# The lattice parameter a of Ta3CN2 (Amm2) as a function of share of Ta replaced by Nb: locating the target

This part of the work searches over share of Ta replaced by Nb for Ta3CN2 (Amm2) until its lattice parameter a matches 2.9339 Å to within 0.0004 Å, using PBE calculations in VASP 6.6.1. We can carry out the calculations at 0, 16.7, 50, 83.3 and 100 %, and at no other settings.

First up is the run at 16.7 %, which gives 2.9346 Å. Too high so far. To see which way the value moves, we ran a second point at 0 % and got 2.9372 Å. Since the last step went the wrong way, the next run is at 83.3 %, on the other side. It comes out at 2.9295 Å. A linear estimate from the last two runs points to about 36 %. The nearest available setting is 50 %, and it gives 2.9337 Å. That is within the tolerance, so the search ends here after four runs.

All runs from this round are collected below, oldest first.

```
share replaced (%),a (Å)
16.7,2.9346
0,2.9372
83.3,2.9295
50,2.9337
```